### Screening crystals that contain phosphorus for a specified maximum zone-centre phonon frequency without LO shift

Which of 14 crystals that contain phosphorus has a maximum zone-centre phonon frequency without LO shift of 422.3 cm⁻¹, to within 10.0 cm⁻¹? To answer this, the maximum zone-centre phonon frequency without LO shift is calculated with PBE in CP2K 2026.2 for one candidate at a time.

The volume per atom of each candidate is known from earlier calculations and is listed below.

| candidate | structure | volume per atom (Å³) |
|---|---|---|
| In4Sb2AsP | P3m1 | 32.45 |
| Al2GaSbP2 | P3m1 | 23.94 |
| SrPbPI | Pmm2 | 46.17 |
| ZrCoP | half-Heusler | 15.54 |
| Al2SbP | R3m | 25.40 |
| ZnSiSbP | Pmm2 | 23.71 |
| AlGaSbP | P3m1 | 25.56 |
| Al2AsP | Pmn2_1 | 22.21 |
| LiPbP | P4_2/mmc | 26.75 |
| In2SbP | P-4m2 | 31.49 |
| AlIn5P2N4 | Cm | 18.13 |
| AlInP2 | P-4m2 | 23.58 |
| BaCd2AsP | P4mm | 31.05 |
| Al2AsP | P-4m2 | 22.20 |

Earlier results for crystals that contain phosphorus show that those with a larger volume per atom mostly have a lower maximum zone-centre phonon frequency without LO shift, and this guides the choice of candidates. The first candidate is AlGaSbP, for which the maximum zone-centre phonon frequency without LO shift comes out as 403.9 cm⁻¹. The result lies below the target. A candidate with a smaller volume per atom is therefore selected, namely Al2GaSbP2, at 23.94 Å³, and its calculation yields 422.1 cm⁻¹. Accordingly, this is the crystal that was looked for, and no further candidates need be examined.